We look for a maximum atomic spin moment of 2.969 μB, within 0.080 μB, among 12 films that contain ruthenium. Each candidate is calculated in turn with PBE in FLEUR.

The table below collects the density of states near the Fermi level for every candidate, as found in earlier calculations.

```json
[
  {"candidate": "AlNi2Ru2(001)", "crystal structure": "–", "film": "7 Å, Ni at the surface", "DOS within 0.2 eV of the Fermi level (states/eV per atom)": 1.54},
  {"candidate": "AlCo2Ru2(001)", "crystal structure": "–", "film": "7 Å, Co at the surface", "DOS within 0.2 eV of the Fermi level (states/eV per atom)": 1.53},
  {"candidate": "Mn2RuSi(110)", "crystal structure": "F-43m", "film": "4.1 Å", "DOS within 0.2 eV of the Fermi level (states/eV per atom)": 0.72},
  {"candidate": "Pd2Pt2Ru(100)", "crystal structure": "–", "film": "8 Å, Ru at the surface", "DOS within 0.2 eV of the Fermi level (states/eV per atom)": 1.55},
  {"candidate": "FeRu(110)", "crystal structure": "–", "film": "8 Å, Ru at the surface", "DOS within 0.2 eV of the Fermi level (states/eV per atom)": 1.50},
  {"candidate": "FeNi2Ru(101)", "crystal structure": "–", "film": "8 Å, Ru at the surface", "DOS within 0.2 eV of the Fermi level (states/eV per atom)": 1.15},
  {"candidate": "CoRu(10-10)", "crystal structure": "P-3m1", "film": "9.2 Å", "DOS within 0.2 eV of the Fermi level (states/eV per atom)": 1.19},
  {"candidate": "Fe3Ni5Ru2(101)", "crystal structure": "–", "film": "10 Å, Ru at the surface", "DOS within 0.2 eV of the Fermi level (states/eV per atom)": 1.06},
  {"candidate": "Fe2NiRu2(001)", "crystal structure": "–", "film": "7 Å, Ru at the surface", "DOS within 0.2 eV of the Fermi level (states/eV per atom)": 1.64},
  {"candidate": "CoRu2Sn(110)", "crystal structure": "Heusler", "film": "8.8 Å", "DOS within 0.2 eV of the Fermi level (states/eV per atom)": 1.61},
  {"candidate": "FeRu2Si(110)", "crystal structure": "Heusler", "film": "8.3 Å", "DOS within 0.2 eV of the Fermi level (states/eV per atom)": 0.90},
  {"candidate": "CoNi3PtRu(100)", "crystal structure": "–", "film": "13 Å, Ru at the surface", "DOS within 0.2 eV of the Fermi level (states/eV per atom)": 1.39}
]
```

To choose among the candidates, we use what earlier results show for films that contain ruthenium: a higher density of states near the Fermi level mostly comes with a smaller maximum atomic spin moment.

First calculated: Fe2NiRu2(001), giving 2.434 μB. That is below the target, so the next candidate has a lower density of states near the Fermi level: FeRu(110), at 1.50 states/eV per atom. It gives 2.873 μB. Below the target. Next is CoRu(10-10), with a density of states near the Fermi level of 1.19 states/eV per atom, which is lower. The calculation gives 1.819 μB. The calculation for CoRu(10-10) moved away from the target. The density of states near the Fermi level does not decide everything, and the search continues from here. Since the value lies below the target, we take Mn2RuSi(110), whose density of states near the Fermi level is lower at 0.72 states/eV per atom. Its result is 3.846 μB. Through the last two results a straight line suggests a density of states near the Fermi level near 0.92 states/eV per atom. FeRu2Si(110), at 0.90 states/eV per atom, is the nearest of the remaining candidates and gives 2.973 μB. That matches the target 2.969 μB within the tolerance, and the search ends after five runs.